# Finding the share of In replaced by Al that gives GaIn3N4 (Pm) a chosen lattice parameter a

In this part I wanted to find out at which share of In replaced by Al the lattice parameter a of GaIn3N4 (Pm) reaches 5.53 Å, within 0.03 Å. To answer this I ran calculations with PET-OMAD-S in UPET 0.3.1. The settings available to me were 0, 33.3, 50, 83.3 and 100 %, and no others.

For a starting point I chose 83.3 %. This gave 5.14 Å. Since the result was too low and a single run did not show the direction, I ran a second calculation at 100 %, which gave 5.04 Å. A straight line through the last two runs reaches the target at about 18 %. The nearest setting I could use was 33.3 %, and it gave 5.42 Å. I drew a straight line through my last two results, which crosses the target near 14 %. The nearest setting available was 0 %, giving 5.59 Å. So the search ended here. The settings 0 % and 33.3 % are next to each other, and their results bracket 5.53 Å without either being close enough. I report 0 % as the closest, with 5.59 Å. Drawing a straight line between the two results, I estimate that the target would be reached at about 12 %.